This search aims to find which of 11 crystals of four elements reaches a band gap of 0.64 eV, to within 0.03 eV. The calculations use HSE06 in VASP 6.6.1, one crystal after another. Before these calculations, the crystal structures had been relaxed with a different method, r2SCAN+D3(BJ).

The mean atomic mass of all candidates is already available and is shown below.

```
candidate    structure  mean atomic mass (u)
Ga2In2TeSe3       P3m1                  91.7
Mo2TeSe2S           Pm                  84.9
Zr2HfSe3S3        P3m1                  77.1
WMo3Te2S6         Imm2                  76.6
Ti2TeSe2S           Pm                  68.9
In4TeSeS2         P3m1                  91.2
Na2CaH2Cl2      P4/mmm                  22.7
Ga4TeSeS2         P3m1                  68.7
Hf2TeSeS2         P2/m                 104.6
Mo2TeSeS2         P3m1                  77.1
Al4TeSeS2         P3m1                  47.3
```

For crystals of four elements, previous calculations show that those with a higher mean atomic mass usually have a smaller band gap, and the search makes use of this trend.

The calculation begins with Zr2HfSe3S3 and returns 1.32 eV.

The value lies above the target. A higher mean atomic mass is needed, and Ga2In2TeSe3, with 91.7 u, gives 0.64 eV.

That is within the tolerance, so this crystal is the one the search was looking for, found after two runs.